To find the biaxial strain in the (100) plane at which the in-plane stress of FeCo2Ni (P4/mmm) is -0.6 GPa, within 0.1 GPa, I ran a series of calculations with EAM in LAMMPS. Runs are possible only at -1, -0.5, +0.5 and +1 %, so that is the set of settings to choose from.

The first run, at +0.5 %, gave 0.5 GPa.

The value so far was too high, and since more stretching needs more tensile stress, the next setting had to lie on the side that corrects this. I chose -0.5 %, which gave -0.6 GPa.

Since this lies within the tolerance, the search was complete after two runs.